## The biaxial strain in the (100) plane at which Ti2Si3Ge (C2) attains a specified mean nearest-neighbour distance

This brief records a search for the biaxial strain in the (100) plane that brings the mean nearest-neighbour distance of Ti2Si3Ge (C2) to 2.5589 Å, to within 0.0030 Å, using PBEsol as implemented in VASP. Results can be obtained at -2, -1, 0, +1 and +2 %. Intermediate or additional settings are not available.

The search begins at 0 %, which gives 2.5467 Å.
At this stage the result is too low. It is known that stretching a crystal usually moves its atoms apart. The search therefore moves to +1 %, where the value is 2.5585 Å.
This lies within the tolerance, and the search ends here.